The aim is to find the biaxial strain in the (001) plane at which the mean nearest-neighbour distance of Ba2ZrTiO6 (Fm-3m) reaches 2.1716 Å, within 0.0030 Å. Calculations with r2SCAN in the unnamed plane-wave code are used to answer this. Runs can be carried out at -2, -1, 0, +1 and +2 %, and at no other settings.

For the first run, at 0 %, the value obtained is 2.1814 Å. It is known that stretching a crystal usually moves its atoms apart. With the current value too high, the search therefore continues at -1 %, where the result is 2.1660 Å. The target 2.1716 Å falls between the results for -1 % and 0 %, which are adjacent settings. Both miss the tolerance. Closest: -1 %, at 2.1660 Å. A straight line between the two results crosses the target near -0.6 %.